We search 8 crystals of space group P6_3mc that contain selenium for a minimum optical phonon frequency of 19 cm⁻¹, within 1 cm⁻¹. Each candidate is calculated in turn with Stillinger-Weber in LAMMPS 22 Jul 2025.

The mean nearest-neighbour distance of each candidate is known from earlier calculations:

```
candidate  mean nearest-neighbour distance (Å)
ZnHgSe2                                 2.4971
Cd4HgSe5                                2.6207
Zn2SeS                                  2.3827
Hg2SeS                                  2.5614
ZnCdSe2                                 2.4940
Hg3TeSe2                                2.6585
Zn3Te2Se                                2.5470
Cd2SeS                                  2.5503
```

Among crystals of space group P6_3mc that contain selenium, earlier results link a larger mean nearest-neighbour distance to a lower minimum optical phonon frequency in most cases. We use this to choose. The search begins with ZnHgSe2. The calculated minimum optical phonon frequency is 31 cm⁻¹. To bring the value down, a crystal with a larger mean nearest-neighbour distance is chosen. This is Hg2SeS (2.5614 Å), which gives 33 cm⁻¹. The result for Hg2SeS moved away from the target, against the rule of thumb. The mean nearest-neighbour distance is not all that counts. The search continues. To bring the value down, a crystal with a larger mean nearest-neighbour distance is chosen. This is Hg3TeSe2 (2.6585 Å), which gives 20 cm⁻¹. This is the crystal sought. The search ends after three runs.